The aim was to find the biaxial strain in its plane at which the minimum direct gap of GeSnS3 (single layer) reached 2.36 eV, within 0.01 eV. Each run was an SCAN calculation in VASP. All crystal structures came from an earlier relaxation with r2SCAN. The settings open to the runs were limited to 0, +1, +2 and +3 %.

The first run, at 0 %, gave 2.38 eV.

Because the first run had already used an extreme setting and its value was too high, the search could only move in one direction. The next run used +1 %, which gave 2.36 eV.

This met the target within the tolerance. In all, two runs were made.